A crystal with a chosen density from among crystals that contain copper

Which of 15 crystals that contain copper has a density of 10.2 g/cm³, within 0.3 g/cm³? We calculate the density one candidate at a time with r2SCAN in the unnamed code. The table below gives the known mean atomic mass of every candidate.

| candidate | structure | mean atomic mass (u) |
|---|---|---|
| AlCuIrRu | P4mm | 96 |
| SrCuAgGe2 | I-4m2 | 81 |
| TiAl5Cu | P4/mmm | 35 |
| Cu3PSe2S2 | C2 | 55 |
| CoNi3Cu2Sn6 | P-3m1 | 90 |
| TiTlCuN2 | P-4m2 | 69 |
| CoCu2Ag3Sn6 | P-3m1 | 102 |
| CuC6 | P6/mmm | 19 |
| CuMo3 | Cu3Au type | 88 |
| Cu3As2 | Pn-3m | 68 |
| In7CuAu4 | P-43m | 138 |
| Al5Cu3Ru2 | P4/mmm | 53 |
| Li3Cu | Cu3Au type | 21 |
| ZnCu2SiS4 | Pmn2_1 | 44 |
| AlCu3 | Cu3Au type | 54 |

Earlier results for crystals that contain copper show that those with a higher mean atomic mass mostly have a higher density, which guides our choice among them.

The first candidate is Al5Cu3Ru2, with a density of 6.7 g/cm³. The result is below the target. Next is CoNi3Cu2Sn6, with a higher mean atomic mass of 90 u, giving 8.5 g/cm³. A straight line through the last two results puts the target at a mean atomic mass of about 125 u. The closest remaining candidate is In7CuAu4 (138 u), which gives 10.1 g/cm³. This crystal fits the search, and no further candidates need to be checked.